# Finding the share of P replaced by N at which Al3Ga2InP6 (Cm) reaches a target density

To find the share of P replaced by N that brings the density of Al3Ga2InP6 (Cm) to 3.69 g/cm³ (tolerance 0.08 g/cm³), we ran a series of PBEsol calculations in VASP. Only the settings 0, 16.7, 66.7, 83.3 and 100 % are accessible in the present set of runs.

A first calculation at 0 % results in 3.42 g/cm³. 66.7 % was tried next, because the first run, made at the end of the range of settings, gave a value that was too low and left candidates on one side only. It gave 4.37 g/cm³.

A straight line through the last two runs reaches the target at about 19 %. The nearest available setting, 16.7 %, gives 3.64 g/cm³. Since this result is within the tolerance, no further runs were needed. In total, the search took three runs.